The task was to find the thickness of a film with (110) faces that brought the band gap of GaSb (zinc blende) to 0.535 eV, within 0.030 eV. Each run was a PBE+D3 calculation done in GPAW. Before these calculations, the crystal structures had been relaxed with PBE. We restricted ourselves to 4.4, 8.8, 13.2 and 17.6 Å, because no calculations could be carried out at any other setting.

Our first run was at 4.4 Å. It gave 0.937 eV. We had started at one end of the range, and the result there was already too high. Because no setting lay further out on that side, the search could only continue in the other direction. The next run used 13.2 Å and returned 0.418 eV.

The runs at 4.4 Å and 13.2 Å bracketed the target. We picked 8.8 Å between them and got 0.537 eV. That was close enough, and the search ended here.